# Search for the share of Hf replaced by Zr that gives CaHfN2 (R-3m) the wanted mean nearest-neighbour distance

Here the question is at what share of Hf replaced by Zr the mean nearest-neighbour distance of CaHfN2 (R-3m) comes to 2.2936 Å within 0.0010 Å, and it is answered by PET-MAD-S 1.6 calculations run in UPET. Runs are restricted to 0, 33.3, 66.7 and 100 %.

Starting at 66.7 %, the calculation yields 2.2996 Å.

This is above the target, and since a single run does not show which direction to take, a second run follows at 100 %, giving 2.3140 Å.

That step led away from the target. On the other side, at 0 %, the value is 2.2910 Å.

A run at 33.3 %, between 0 % and 66.7 %, whose results enclose the target, gives 2.2936 Å.

This lies within the tolerance, so the search ends here.